# Selecting from crystals of space group R-3m that contain phosphorus by c-axis thermal expansion coefficient at 300 K

The question here is which of the 8 crystals of space group R-3m that contain phosphorus comes to a c-axis thermal expansion coefficient at 300 K of 8.3 ×10⁻⁶/K, to within 0.9 ×10⁻⁶/K. Calculations are done one candidate at a time, with PBEsol in VASP. Values of formation energy from earlier calculations are listed for every candidate below.

| candidate | formation energy (eV/atom) |
|---|---|
| Ca2PI | -1.509 |
| K3Cu3P2 | -0.309 |
| K4HgP2 | -0.369 |
| Mg2PI | -0.844 |
| Al2PN | -0.531 |
| K4CdP2 | -0.331 |
| Ca2PBr | -1.637 |
| Ca2PCl | -1.702 |

The choice was guided by earlier results for crystals of space group R-3m that contain phosphorus: where the formation energy is higher, the c-axis thermal expansion coefficient at 300 K is mostly smaller. Ca2PI is calculated first and gives 23.3 ×10⁻⁶/K. As the result exceeds the target, the next candidate has a higher formation energy. Al2PN (-0.531 eV/atom) yields 8.3 ×10⁻⁶/K. That matches 8.3 ×10⁻⁶/K closely enough, so the search stops after two runs.